# Finding the pressure that gives TiVSi4 (F222) a chosen lattice parameter a

The target is a lattice parameter a of 4.6347 Å for TiVSi4 (F222), within 0.0020 Å, and the variable to adjust is the pressure. Each run was a calculation with MACE-MPA-0 in MACE 0.3.16. For this part of the report, the only settings that could be modelled were 0, 1.5, 3 and 6 GPa.

A first run was made at 0 GPa, and the result is 4.6484 Å. It is known that pressure usually shortens the lattice parameters. As the result up to this point was too high, this pointed towards 3 GPa, which gave 4.6230 Å. A linear estimate based on the last two runs gives about 1.6 GPa. The nearest available setting is 1.5 GPa, and there the result is 4.6351 Å. This lies close enough to the target of 4.6347 Å, and the search was therefore stopped after three runs.